At which strain along [001] under uniaxial stress does the volume per atom of ZnCu2GeTe4 (I-4) come to 28.65 Å³, within 0.01 Å³? I tried to answer this with optPBE-vdW calculations in VASP 6.6.1. The settings available to me were limited to 0, +0.5, +1 and +1.5 %.

The first calculation, at 0 %, comes out at 28.61 Å³. So far the value was too low. It is well established that stretching a crystal usually gives it more volume, so the next setting to try was +0.5 %, and it gave 28.65 Å³. That meets the target: at +0.5 %, the value is 28.65 Å³, after two runs in total.